## Dependence of the work function of InSb (I-4m2) on thickness of a film with (100) faces

For InSb (I-4m2), the thickness of a film with (100) faces yielding a work function of 4.24 eV to within 0.01 eV is sought. revPBE calculations with VASP 6.6.1 are used for this purpose. Structural relaxation was performed separately, using PBE, before the properties were computed. The accessible settings were limited to 9, 11.9, 14.9 and 17.9 Å, and no intermediate values were considered.

An initial run at 14.9 Å yields 4.21 eV. Since the value is too low and its dependence on the setting is not yet known, a run at 9 Å is added, giving 4.33 eV. With the target enclosed by the results at 9 Å and 14.9 Å, the next calculation is made at 11.9 Å, between the two, and gives 4.24 eV. The target of 4.24 eV is thus met within the tolerance, and no further runs were required.